LuYO3 (P3m1): finding the strain along [0001] under uniaxial stress that gives the wanted minimum direct gap

For LuYO3 (P3m1), which strain along [0001] under uniaxial stress gives a minimum direct gap of 4.304 eV? A result within 0.005 eV counts. We find out with PBEsol in ABINIT 10.8.3. Keep the available settings in mind. They are 0, +0.8, +1.6 and +2.4 %, and nothing in between.

The first run, at +0.8 %, gives 4.268 eV. We are below the target, but one run gives no direction. The second run, at +1.6 %, gives 4.236 eV. The linear estimate from the last two runs is about −0.10 %. The nearest setting is 0 %. There we get 4.301 eV. That is within the tolerance, so the search stops here.